A search was made among 11 crystals of the CsCl type for a density of 9.2 g/cm³, within 0.3 g/cm³, with each candidate calculated in turn using r2SCAN-L in VASP 6.6.1.

The mean atomic mass of each candidate was already known and is listed in the following table.

```
candidate  mean atomic mass (u)
AlNi                       42.8
GaCo                       64.3
AgRu                      104.5
VCo                        54.9
NbAg                      100.4
AuPd                      151.7
HfCo                      118.7
PtRu                      148.1
AlRu                       64.0
NbPt                      144.0
TiPt                      121.5
```

Earlier results for crystals of the CsCl type showed that those with a higher mean atomic mass mostly had a higher density, and this guided the choice of candidates. The first candidate was AlNi, whose density came out as 6.0 g/cm³. The value lay below the target, so the search moved to a higher mean atomic mass. For GaCo, with 64.3 u, the calculation gave 9.2 g/cm³. With this result the search was complete, as the crystal met the target.